We search 12 crystals of space group P4/mmm that contain gold for a maximum zone-centre phonon frequency without LO shift of 217 cm⁻¹. The tolerance is 6 cm⁻¹. Candidates are calculated one after the other with PBE in VASP. For each candidate, the known mean atomic mass is given below.

| candidate | mean atomic mass (u) |
|---|---|
| NbAu | 144.9 |
| AgAu | 152.4 |
| Fe2CoAu | 91.9 |
| NiAu2Pd | 139.8 |
| CuAu | 130.3 |
| NiAuSi4 | 61.3 |
| Mn2ZnAu | 93.1 |
| InAu | 155.9 |
| Zn2CoAu | 96.7 |
| CsRbAu2 | 153.1 |
| GaAuTeSe | 118.3 |
| Au2BrCl | 127.3 |

Earlier results for crystals of space group P4/mmm that contain gold show that a higher mean atomic mass mostly goes with a lower maximum zone-centre phonon frequency without LO shift. This guides the choice. The first candidate is Fe2CoAu. Its maximum zone-centre phonon frequency without LO shift comes out at 238 cm⁻¹. This is too high, so a crystal with a higher mean atomic mass is next: Mn2ZnAu, with 93.1 u. It gives 213 cm⁻¹. This is the crystal sought. In total, two runs were made.